Finding the biaxial strain in the (100) plane at which IrWO6 (P4/mmm) reaches a given density

At which biaxial strain in the (100) plane does the density of IrWO6 (P4/mmm) reach 7.166 g/cm³, within 0.009 g/cm³? Calculations with PBE in GPAW answer this. No setting other than -1, -0.5, 0, +0.5 and +1 % can be run.

Starting at 0 %, we obtain 7.183 g/cm³. +1 % is run next, because the value is too high and stretching a crystal usually lowers its density. It gives 7.097 g/cm³. With the target between the values at 0 % and +1 %, a run at +0.5 % follows, giving 7.140 g/cm³. Between the neighbouring settings 0 % and +0.5 % the result passes 7.166 g/cm³, but neither lies within tolerance. The best available is 0 %, giving 7.183 g/cm³. A linear estimate places the target at about +0.20 %.